### Adjustment of pressure to set the elastic constant C11 of ZnSe (zinc blende)

The pressure at which ZnSe (zinc blende) has an elastic constant C11 of 91.24 GPa (tolerance 0.90 GPa) is determined from a series of PBEsol calculations with Quantum ESPRESSO 7.5. Calculations are available only at 0, 1, 2 and 4 GPa.

The search begins at 0 GPa with a result of 89.28 GPa.

Run 1 was placed at a boundary setting and returned a value below the target. All remaining candidates lie on one side of it. The next run, at 2 GPa, returned 97.87 GPa.

Since the results at 0 GPa and 2 GPa bracket the target, 1 GPa is tried next and gives 93.88 GPa.

Neither 0 GPa nor 1 GPa gives a result within the tolerance, although the target 91.24 GPa lies between their results and no setting lies between them. The better of the two is 0 GPa, at 89.28 GPa. The linear estimate for the target is about 0.4 GPa.